The search is for a crystal among 8 films with (110) faces whose surface energy is 0.44 J/m², within 0.01 J/m². Candidates are calculated one at a time with CHGNet 0.3.0+D3(BJ) in the chgnet package.

Previous calculations provide the mean nearest-neighbour distance for all candidates.

| candidate | crystal structure | film | mean nearest-neighbour distance (Å) |
|---|---|---|---|
| AlSb(110) | zinc blende | 8.7 Å | 2.62 |
| Sc2Si2O7(110) | C2/m | 15.1 Å | 1.71 |
| BeSe(110) | zinc blende | 3.6 Å | 2.10 |
| MgSiAs2(110) | I-42d | 6.3 Å | 2.37 |
| ZnSe(110) | zinc blende | 4.0 Å | 2.39 |
| GaP(110) | zinc blende | 5.8 Å | 2.33 |
| TaBiO4(110) | I4_1/amd | 5.3 Å | 1.93 |
| LiAgTe(110) | half-Heusler | 6.9 Å | 2.75 |

For films with (110) faces, previous results indicate that the surface energy is mostly lower where the mean nearest-neighbour distance is larger. The search uses this to select candidates. The calculation for the first candidate, GaP(110), yields 0.73 J/m². The result is too high. The next candidate therefore has a larger mean nearest-neighbour distance: LiAgTe(110), at 2.75 Å, which gives 0.45 J/m². This crystal meets the target, and the search ends after two runs.